This search runs through 9 crystals of space group P2/m, one r2SCAN calculation in VASP 6.6.1 at a time, until an effective electron mass of 0.25 mₑ, within 0.01 mₑ, turns up. Earlier calculations already give the band gap of each candidate, listed below.

```
candidate    band gap (eV)
Y2Sc2AlInN6          1.175
Ca4SnPbO8            2.467
AlInCu2O4            1.401
LaScAg2O4            2.804
ZrHf3Sn4S16          0.735
Y6ScInN8             0.906
GaInCu2O4            0.879
Mg2ZnCd3S6           0.753
Si3SnO8              3.915
```

Earlier results for crystals of space group P2/m show that those with a larger band gap mostly have a larger effective electron mass as well. This trend guides the choice of candidates.

The search starts with Ca4SnPbO8. Its effective electron mass is 0.45 mₑ. Since the value lies above the target, we choose Y6ScInN8 for its smaller band gap, 0.906 eV. Its result is 0.28 mₑ. Too high. We turn to ZrHf3Sn4S16, whose band gap is smaller at 0.735 eV, and obtain 0.25 mₑ. With that, the search finds its crystal and ends.